Finding a suitable formation energy among crystals that contain sulfur

This example shows how to search 11 crystals that contain sulfur for a formation energy of −0.21 eV/atom, to within 0.04 eV/atom, by calculating the formation energy of one candidate at a time with r2SCAN in VASP.

The mean atomic mass is already known for all the candidates. It is listed below.

```
candidate,structure,mean atomic mass (u)
BaNiS3,P6_3/mmc,58.44
BiSbTe2S,Cm,123.60
Sn3PbS4,Pm-3m,86.45
SbS,NiAs type,76.91
Mg3ZnBe2Cd2S8,P2,39.85
AlGaAg2S4,P222_1,55.09
Mg4GaInAg2S8,Amm2,47.12
PbSnS2,Pmmm,97.51
Pb6TeSe3S2,Cm,139.32
Mn2CdSe2S,Imm2,68.71
Mg6WSO12,R-3,27.69
```

For crystals that contain sulfur, earlier results suggest that the formation energy is mostly higher where the mean atomic mass is higher. This is our guide in choosing the next candidate.

Our first calculation is for Mg3ZnBe2Cd2S8, and it gives −1.20 eV/atom. That is too low, so we pick a crystal with a higher mean atomic mass: Sn3PbS4, whose mean atomic mass is 86.45 u. It gives −0.45 eV/atom. If we draw a straight line through the last two results, the target falls at a mean atomic mass of roughly 101.36 u. The closest remaining candidate is PbSnS2 (97.51 u), which gives −0.53 eV/atom. This time the rule of thumb fails: PbSnS2 is further from the target than before. So mean atomic mass is not all that counts, and we keep going. Since the value is too low, we look for a higher mean atomic mass. BiSbTe2S has 123.60 u, and its result is −0.23 eV/atom. That falls within the tolerance, so the search among the crystals is complete.